This section searches 8 crystals that contain calcium for a band gap of 1.38 eV within 0.06 eV. Each candidate is calculated in turn with SCAN+rVV10 in VASP. A relaxation with r2SCAN provides the crystal structures used here.

Each candidate comes with a known mean atomic mass, collected in the table below.

| candidate | structure | mean atomic mass (u) |
|---|---|---|
| CaPdBN | P4/nmm | 42.8 |
| CaAg2SiS4 | I222 | 51.5 |
| CaNiGe | P4/nmm | 57.1 |
| CaAu2SiS4 | I222 | 73.8 |
| CaAgAuSiS4 | C2 | 62.7 |
| Ca2Ag3AuSi2S8 | P2 | 57.1 |
| Ca2AgAu3Si2S8 | P2 | 68.2 |
| CaRu2O6 | P-31m | 37.6 |

The choice follows a trend from earlier results for crystals that contain calcium: where the mean atomic mass is higher, the band gap is mostly larger as well. We begin with CaRu2O6, which gives 0.00 eV. We continue with CaAgAuSiS4, whose mean atomic mass is higher at 62.7 u, because the last result is too low. This yields 1.02 eV. A straight line through the last two results crosses the target at a mean atomic mass near 71.6 u. We therefore calculate CaAu2SiS4, whose mean atomic mass of 73.8 u is closest, and get 1.39 eV. This crystal meets the target of 1.38 eV, and the search stops.